**Finding the pressure at which Ba2TeO (P3m1) reaches a target band gap**

To find the pressure that gives Ba2TeO (P3m1) a band gap of 1.207 eV (within 0.020 eV), I ran a series of PBE calculations in CP2K 2026.2. The set of settings is fixed at 0, 1.5, 3 and 4.5 GPa, and runs outside that set are not possible.

A first run at 0 GPa comes out at 1.250 eV.

The first run used a setting at one end of the range, and its value came out too high. That leaves only the settings on one side, so the next run uses 1.5 GPa. It gives 1.160 eV.

The neighbouring settings 0 GPa and 1.5 GPa give results on either side of 1.207 eV, but both miss the tolerance, and there is nothing in between to try. The better of the two is 0 GPa, with 1.250 eV. Linear interpolation between them suggests the target would be reached at about 0.7 GPa.